We search 9 crystals that contain scandium for one with a mean nearest-neighbour distance of 2.11 Å, within 0.01 Å. Each candidate is calculated separately with rSCAN in VASP. For all candidates, the mean atomic mass is known in advance:

```
candidate           mean atomic mass (u)
ScGaIn2N4 (Pm)                      50.0
ScB3N4 (P-43m)                      16.7
ScAlGaInO6 (R3)                     35.2
Sr2ScNbO6 (Pmm2)                    40.9
ScNi (CsCl type)                    51.8
ScAl2InN4 (P2/m)                    33.7
ScAlN2 (P3m1)                       25.0
Sr2ScNbO6 (P4/mmm)                  40.9
ScGaInN3 (P3m1)                     45.3
```

Among crystals that contain scandium, mean atomic mass and mean nearest-neighbour distance mostly rise together: a higher mean atomic mass tends to mean a larger mean nearest-neighbour distance. This guides our choice.

The first candidate is ScB3N4. Its mean nearest-neighbour distance comes out as 1.69 Å. That falls short. A higher mean atomic mass should help, so we take ScAl2InN4 with 33.7 u. It yields 2.11 Å. That matches 2.11 Å. The search ends after two runs.